# Matching a target volume per atom within crystals of space group R-3m

Which of 11 crystals of space group R-3m has a volume per atom of 16.7 Å³, within 0.6 Å³? Runs with r2SCAN in VASP test one candidate at a time. Known mean atomic mass of the candidates:

| candidate | mean atomic mass (u) |
|---|---|
| MgSn3C4N8 | 33.78 |
| MgZn3C4N8 | 23.78 |
| Co4CuPt3O8 | 63.28 |
| Ni3Pb2S2 | 93.51 |
| NiPdGe4 | 75.94 |
| Li3PdRu3O8 | 37.23 |
| Zn6Bi3As | 109.41 |
| Cd2SbBr | 106.62 |
| Ir | 192.22 |
| AgBiO2 | 87.21 |
| ZrV3C4 | 36.51 |

For crystals of space group R-3m, earlier results link mean atomic mass and volume per atom. A higher mean atomic mass mostly comes with a larger volume per atom. The choice below follows this. Li3PdRu3O8 is calculated first. The volume per atom is 10.1 Å³. Too low. So the next candidate has a higher mean atomic mass. This is AgBiO2, at 87.21 u. Result: 18.4 Å³. A straight line through the last two results puts the target at a mean atomic mass of about 76.97 u. Closest among those left is NiPdGe4 (75.94 u), which gives 16.7 Å³. The result is within the tolerance. This crystal is the answer. The search took three runs.